The question addressed was which of 12 crystals that contain vanadium would have a formation energy of -2.49 eV/atom with a tolerance of 0.10 eV/atom. Calculations with r2SCAN in GPAW were performed on one candidate at a time. Values of the mean nearest-neighbour distance for each candidate were available from earlier calculations and are listed in the following table.

| candidate | structure | mean nearest-neighbour distance (Å) |
|---|---|---|
| HfTa2NbV2C4 | Pm | 2.140 |
| V3Ga | Pm-3n | 2.458 |
| TiTaVGe3 | Imm2 | 2.540 |
| V3Au | Cu3Au type | 2.734 |
| TiVW2O8 | Cmm2 | 1.921 |
| HfVCN | R3m | 2.157 |
| VCrO3 | R3c | 1.972 |
| LuVSe4 | I4_1/amd | 2.358 |
| HfV2 | cubic Laves | 2.736 |
| TaNb4VN6 | P-62m | 2.185 |
| V2O5 | I4/mmm | 1.778 |
| NbVSiN | R3m | 2.199 |

The choice of candidates was guided by earlier results for crystals that contain vanadium, in which the formation energy was mostly higher where the mean nearest-neighbour distance was larger.

The first candidate was V3Ga, whose formation energy came out as -0.22 eV/atom. To lower the result, a candidate with a smaller mean nearest-neighbour distance was selected, namely TiVW2O8 (1.921 Å). It gave -2.48 eV/atom. This crystal satisfied the requirement of -2.49 eV/atom, and the search closed after two runs.